The task is to find the pressure at which HfWO5 (I4mm) has a band gap of 1.528 eV, to within 0.006 eV. The band gap is calculated with PBE in SIESTA 5.4.2. We are restricted to runs at 0, 1.5, 3, 4.5 and 6 GPa.

Starting at 0 GPa, we obtain 1.471 eV.

Next comes 3 GPa, which gives 1.525 eV. It is chosen because the first run, made at the extreme setting, gave a value that was too low, so only settings on the opposite side are left to try. This is within the tolerance of the target, so the search ends here.